We search 8 films that contain antimony for a surface energy of 0.40 J/m², allowing a deviation of 0.01 J/m². The calculations, one candidate at a time, use LDA in the unnamed code. The following table shows the mean nearest-neighbour distance for each candidate, as obtained in earlier calculations.

```
candidate         crystal structure    film  mean nearest-neighbour distance (Å)
Al2InBSb4(11-20)                R3m   8.4 Å                                 2.50
GaSb(110)               zinc blende   4.3 Å                                 2.58
Ni3Sn2Sb2(110)                 C2/m  11.3 Å                                 2.49
Li3Sb(11-20)               P6_3/mmc   4.6 Å                                 2.63
ZnSb2(001)                     Pa-3   9.8 Å                                 2.65
GaInSbAs(11-20)                 R3m   8.5 Å                                 2.54
K3Sb(110)                     Fm-3m  14.5 Å                                 3.43
InSb(110)               zinc blende   4.6 Å                                 2.75
```

We can guide the search with a trend seen in earlier results for films that contain antimony: where the mean nearest-neighbour distance is larger, the surface energy is mostly lower.

Our first choice is GaInSbAs(11-20). Its surface energy is 0.46 J/m². The result lies above the target. Following the rule of thumb, we pick a crystal whose mean nearest-neighbour distance is larger, namely Li3Sb(11-20) (2.63 Å), and obtain 0.58 J/m². Against our expectation, the result for Li3Sb(11-20) moved away from the target, a reminder that the mean nearest-neighbour distance is only a rough guide. The search continues. Since we are above the target, the next candidate should have a larger mean nearest-neighbour distance. We choose ZnSb2(001), whose mean nearest-neighbour distance is 2.65 Å, and get 0.40 J/m². This crystal is therefore the one we were looking for, and the search ends here.